Target: a Young's modulus of 30 GPa, within 5 GPa, among 10 crystals of space group Cc. Calculations are MACE-MPA-0 in MACE 0.3.16, one candidate per run. Listing the volume per atom of each candidate, taken from calculations done before:

```
candidate  volume per atom (Å³)
AlInO3                    15.53
Si3Sn3N8                  13.68
SiCO4                     11.11
ZrSiN2O                   15.63
Na4PbO3                   18.05
YNbZn2O6                  13.53
GeSe4C                    28.64
KFeSeS                    25.24
AlGaInN3                  12.51
YMg2NbO6                  13.57
```

I go by a trend among crystals of space group Cc: a larger volume per atom usually comes with a lower Young's modulus.

I started with SiCO4 and got 116 GPa.

Too high. I moved to ZrSiN2O, whose volume per atom is larger (15.63 Å³), and got 105 GPa.

To bring the value down I chose KFeSeS, whose volume per atom of 25.24 Å³ is larger. Its result is 20 GPa.

Too low. I moved to Na4PbO3, whose volume per atom is smaller (18.05 Å³), and got 32 GPa.

This is within tolerance, so the search ends here after four runs.